Among 12 crystals of space group Imm2, we search for one with a minimum direct gap of 0.53 eV, within 0.10 eV. Candidates are calculated one at a time with PBEsol+D3(BJ) in GPAW 26.7.0. Before the calculations, each structure was relaxed with PBEsol.

The candidates, with their known mean atomic mass:

```
candidate   mean atomic mass (u)
AgNO2                         38
LaLuAl2O6                     46
B3SbAsP                       43
NaNO2                         17
MgCd2S3                       58
AlGaInP3                      51
Ge2N2O                        38
Al2GaSb2As                    74
Zn5TeSe4                      77
KNO2                          21
LiNO2                         13
Mg5TeSe4                      57
```

In crystals of space group Imm2, earlier results link a higher mean atomic mass mostly to a smaller minimum direct gap. This trend guides which candidate comes next.

AlGaInP3 comes first and gives 1.45 eV. Since the value exceeds the target, Al2GaSb2As follows, with a higher mean atomic mass (74 u) and a result of 0.53 eV. The result meets the target of 0.53 eV within tolerance, and the search ends with this crystal after two runs.